The goal is a density of 3.90 g/cm³ for Ca2CuCl2O2 (I4/mmm), give or take 0.01 g/cm³. The question is what biaxial strain in the (001) plane gets there. We use LDA calculations in VASP to find out. Runs were possible at a fixed set of settings only. These were -1, 0, +1 and +2 %.

A first calculation at 0 % gives 3.93 g/cm³.

It is known that stretching a crystal usually lowers its density. With the value too high, the search turns to +2 %. The result there is 3.85 g/cm³.

Fitting a straight line to the last two runs gives about +0.8 %. So the next run is at +1 %. It gives 3.89 g/cm³.

That meets the target of 3.90 g/cm³, so the search is over.